### The in-plane stress of GaInSbAs (Pmm2) as a function of the biaxial strain in the (010) plane

At which biaxial strain in the (010) plane does the in-plane stress of GaInSbAs (Pmm2) reach -1.19 GPa, within 0.20 GPa? We answer this with PBEsol calculations in VASP. Runs are only possible at the following settings: -1.5, -0.75, +0.75 and +1.5 %.

We start at +1.5 %, which gives 1.53 GPa. So far the value is too high. Since more stretching needs more tensile stress, the next run moves to the side that this points to, with +0.75 %, and gives 0.78 GPa. A straight line through the last two runs reaches the target at about -1.22 %. The nearest available setting is -1.5 %, which gives -1.61 GPa. The runs at -1.5 % and +0.75 % fall on either side of the target. A run at -0.75 %, between the two, gives -0.80 GPa. The search ends without a setting that meets the tolerance. The target of -1.19 GPa lies between the results for -1.5 % and -0.75 %, two neighbouring settings, but neither is close enough. The nearer of the two is -0.75 %, with -0.80 GPa, and a straight line between the two results reaches the target at about -1.11 %.